Search over biaxial strain in the (0001) plane for CdS (wurtzite): the maximum zone-centre phonon frequency without LO shift should come to 320.82 cm⁻¹ within 0.70 cm⁻¹. Calculations: PET-MAD-S 1.6+D3(BJ), UPET. Only the settings -2.4, -1.6, -0.8 and 0 % are open for runs.

First run at 0 %: 305.92 cm⁻¹.

First run at an extreme setting: the value is too low. All remaining settings lie on one side of it. Next is -0.8 %, with a result of 309.91 cm⁻¹.

Drawing a straight line through the last two results gives about -2.99 %. -2.4 % is the nearest setting and yields 320.82 cm⁻¹.

That lies close enough to the target of 320.82 cm⁻¹, and the search stops here after three runs.